# Which strain along [11-20] under uniaxial stress brings the volume per atom of Al3B4N7 (R3m) to a set value?

At which strain along [11-20] under uniaxial stress does the volume per atom of Al3B4N7 (R3m) reach 7.898 Å³, within 0.004 Å³? You answer this with r2SCAN calculations in VASP. Only the settings -1, -0.5, 0, +0.5 and +1 % are available for runs.

You start at 0 % and obtain 7.853 Å³. The current value is too low. From physics we know that stretching a crystal usually gives it more volume, so +0.5 % is the sensible next choice. It yields 7.875 Å³.

Drawing a straight line through the last two results puts the target near +1.02 %. The run at +1 %, the nearest setting, gives 7.897 Å³. The value is within the tolerance, and the search ends after three runs.